Which pressure gives Al5Cu4Ag3 (Cmm2) a density of 7.082 g/cm³, to within 0.100 g/cm³? We find out by calculating with EAM in LAMMPS. The runs are limited to 0, 5, 10 and 20 GPa, and nothing in between.

Running first at 0 GPa, we get 6.258 g/cm³.

Right now we are too low. Here the physics helps: pressure raises the density. That points us to 10 GPa, which gives 6.800 g/cm³.

If we draw a straight line through the last two points, it reaches the target near 15.2 GPa. We run the closest available setting, 20 GPa, and get 7.331 g/cm³.

We end up stuck between 10 GPa and 20 GPa. They are neighbours, and 7.082 g/cm³ lies between their results, yet neither is within the tolerance. 20 GPa comes closest with 7.331 g/cm³. A straight line between the two puts the target at roughly 15.3 GPa.